We search 10 crystals that contain nitrogen for a bulk modulus of 184.4 GPa, allowing a deviation of 6.0 GPa. The calculations, one candidate at a time, use PET-OMAD-S in UPET 0.3.1.

The table below lists the formation energy of every candidate, taken from earlier calculations.

```
candidate  structure  formation energy (eV/atom)
ZrHf3N2         Amm2                       -1.40
YScAlN3           Cc                       -1.63
In3AsN2        I-4m2                        0.07
YScInN3        P-3m1                       -1.24
ZrHf2CN2        P3m1                       -1.69
In5AsP2N2      I-4m2                        0.01
Ti2WMoCN        Imm2                       -0.72
CsAu3IN         P3m1                        0.10
ZrHf3N4         C2/c                       -1.95
SiGeSnN4          Cc                       -0.28
```

Earlier results for crystals that contain nitrogen show that those with a higher formation energy mostly have a lower bulk modulus, and we use this to guide the choice of candidates.

The first candidate is CsAu3IN, and the calculation gives 15.3 GPa.

The result lies below the target. Following the rule of thumb, we pick a crystal whose formation energy is lower, namely ZrHf2CN2 (-1.69 eV/atom), and obtain 239.3 GPa.

A straight line through the last two results puts the target at a formation energy of about -1.25 eV/atom. Nearest remaining: YScInN3 (-1.24 eV/atom), which gives 174.7 GPa.

A straight line through the last two results puts the target at a formation energy of about -1.31 eV/atom. Of the candidates left, ZrHf3N2 is closest, at -1.40 eV/atom. It gives 182.3 GPa.

This matches the target of 184.4 GPa, so the search stops after four runs.